The question addressed was which of 9 crystals of space group Cm attains a formation energy of -0.5309 eV/atom, within 0.0200 eV/atom. The formation energy was calculated successively for single candidates, using PBE+D3(BJ) with GPAW. Values of volume per atom from earlier calculations are collected below for all candidates.

\begin{tabular}{lr}
\hline
candidate & volume per atom (Å³) \\
\hline
TaBiSe2S2 & 23.915 \\
HfTiSe2S2 & 21.235 \\
ReMo2S6 & 16.954 \\
ZrMo2S6 & 18.210 \\
NbReWS6 & 17.466 \\
NbWSe3S & 19.596 \\
Sn3Se2S4 & 23.470 \\
W4Se7S & 19.507 \\
InBiS3 & 23.601 \\
\hline
\end{tabular}

For crystals of space group Cm, it was found earlier that the formation energy is mostly higher where the volume per atom is larger. This trend is used in selecting candidates.

1. The first candidate was W4Se7S, for which a formation energy of -0.6106 eV/atom was obtained.
2. A result below the target was obtained, so NbWSe3S was selected, having a larger volume per atom of 19.596 Å³. The calculation gave -0.7942 eV/atom.
3. Against expectation, the value for NbWSe3S lies further from the target. Evidently the volume per atom does not determine the outcome alone. The search was continued. Since the last result was too low, a candidate with a larger volume per atom was taken. For HfTiSe2S2 (21.235 Å³), -1.3790 eV/atom was obtained.
4. For HfTiSe2S2, the deviation from the target increased, in contradiction to the rule of thumb. Factors other than the volume per atom must contribute, and further candidates were considered. A result below the target was obtained, so TaBiSe2S2 was selected, having a larger volume per atom of 23.915 Å³. The calculation gave -0.5262 eV/atom.

This crystal is therefore the one that was sought, and the search is ended.